The task is to find which of 10 crystals of space group P-43m has a band gap of 0.9 eV, within 0.1 eV. We shall calculate the band gap with rSCAN in VASP, taking one candidate after another.

Before we begin, it helps to look at the mean nearest-neighbour distance of each candidate, known from earlier calculations.

```
candidate    mean nearest-neighbour distance (Å)
AlIn3N4                                    2.006
GaIn3N4                                    2.046
ScB3N4                                     1.692
In4SbAs3                                   2.683
Ga4SbAs3                                   2.496
In7Au4Pd                                   2.814
GaB3P4                                     2.047
Ti4PdPt3Sn4                                2.662
Ta4Fe4Bi3Sb                                2.591
Al4SbAs3                                   2.499
```

Earlier results for crystals of space group P-43m show that those with a larger mean nearest-neighbour distance mostly have a smaller band gap. We use this to guide our choice.

We begin with In4SbAs3, which gives a band gap of 0.0 eV. The result is below the target, so the next candidate should have a smaller mean nearest-neighbour distance. We choose Ga4SbAs3, with 2.496 Å, and get 0.4 eV. We are below the target, so we go to GaB3P4, whose mean nearest-neighbour distance is smaller at 2.047 Å. This gives 0.7 eV. Fitting a straight line to the last two results, we expect the target near a mean nearest-neighbour distance of 1.748 Å. We try ScB3N4, the nearest remaining candidate at 1.692 Å, and get 3.3 eV. Using a linear estimate from the last two results, the target should lie at a mean nearest-neighbour distance of about 2.020 Å. The nearest candidate left is AlIn3N4, at 2.006 Å, which gives 0.9 eV. This is within the tolerance, so this crystal is the one we were looking for.